Which of the crystals of space group Imm2 that contain antimony has the wanted minimum direct gap

Which of 11 crystals of space group Imm2 that contain antimony has a minimum direct gap of 0.577 eV, within 0.040 eV? Candidates are calculated one by one with PBE in CP2K. Candidates and their volume per atom, from earlier calculations:

```
candidate     volume per atom (Å³)
AlB2Sb3                     22.126
AlGa2Sb2As                  27.903
Al2GaSb2As                  28.092
Al4GaIn2Sb7                 32.001
Al5Sb2As2P                  25.408
Al2Ga3Sb4P                  28.246
Al2InSb3                    32.362
Al2Ga3Sb2As3                26.220
GaB2Sb2As                   20.203
AlGa2Sb3                    30.321
Al3SbAs2                    25.751
```

Earlier results for crystals of space group Imm2 that contain antimony show that a larger volume per atom mostly goes with a smaller minimum direct gap. This guides the choice.

1. A first run on Al2Ga3Sb2As3 returns a minimum direct gap of 0.279 eV.
2. Too low. A crystal with a smaller volume per atom comes next: AlB2Sb3, at 22.126 Å³. It gives 0.595 eV.

Done in two runs: this crystal is the one that was looked for.